This search looks among 10 crystals that contain gallium for one with a band gap of 1.568 eV, within 0.080 eV. Candidates are calculated one by one with PBE+D3(BJ) in VASP. The crystal structures were relaxed beforehand with another method, PBE.

The table below gives the mean atomic mass of each candidate, which is already known.

```json
[
  {"candidate": "GaInCdO4 (R3m)", "mean atomic mass (u)": 51.6},
  {"candidate": "GaP (wurtzite)", "mean atomic mass (u)": 50.3},
  {"candidate": "GaAuGeTe2Se2 (C2)", "mean atomic mass (u)": 107.5},
  {"candidate": "Ga2CdS4 (I-4)", "mean atomic mass (u)": 54.3},
  {"candidate": "BaSrGa8 (C2/m)", "mean atomic mass (u)": 78.3},
  {"candidate": "AlGaAg2Se4 (Aem2)", "mean atomic mass (u)": 78.5},
  {"candidate": "CsGaS2 (C2/c)", "mean atomic mass (u)": 66.7},
  {"candidate": "Al2GaInP4 (Cm)", "mean atomic mass (u)": 45.3},
  {"candidate": "Ga2HgS4 (I-4)", "mean atomic mass (u)": 66.9},
  {"candidate": "Ga3SbAs2 (Imm2)", "mean atomic mass (u)": 80.1}
]
```

We choose candidates using a trend in earlier results for crystals that contain gallium. In these, the band gap is mostly smaller when the mean atomic mass is higher.

1. For GaAuGeTe2Se2, the first candidate, the calculated band gap is 0.298 eV.
2. This is under the target. Next is Ga3SbAs2, with a lower mean atomic mass of 80.1 u. The result is 0.000 eV.
3. For Ga3SbAs2, the value moved away from the target. The rule of thumb fails here, and the mean atomic mass alone does not decide the result. The search continues. Since the value is too low, we move to a lower mean atomic mass. The candidate is GaP (50.3 u), which gives 1.282 eV.
4. The value falls short of the target. Al2GaInP4, whose mean atomic mass is lower at 45.3 u, is calculated next. It gives 1.562 eV.

This is the crystal we were looking for. No more candidates are needed.